### Crystals of two elements with a chosen cohesive energy

Here we look for a crystal among 15 crystals of two elements with a cohesive energy of 3.83 eV/atom, within 0.10 eV/atom, calculating the cohesive energy with PBEsol in VASP 6.6.1 candidate by candidate. Before these calculations, all structures had been relaxed with AFQMC. To guide the choice, the mean atomic mass is known for all candidates:

```
candidate     structure  mean atomic mass (u)
CdS         zinc blende                 72.23
PbTe        zinc blende                167.40
GaAs        zinc blende                 72.32
PbS           rock salt                119.63
Be2C       antifluorite                 10.01
BaO           rock salt                 76.66
SiC         zinc blende                 20.05
SnC         zinc blende                 65.36
BeSe        zinc blende                 43.99
SiGe        zinc blende                 50.36
BAs         zinc blende                 42.87
BeTe        zinc blende                 68.31
SrO           rock salt                 51.81
BN          zinc blende                 12.41
MgO           rock salt                 20.15
```

The choice here is guided by earlier results for crystals of two elements, where a higher mean atomic mass has mostly come with a lower cohesive energy.

First up is BaO, with a result of 5.34 eV/atom. That is too high, so the next candidate has a higher mean atomic mass: PbS, with 119.63 u. It gives 3.90 eV/atom. So this is the crystal in question, and the search stops after two runs.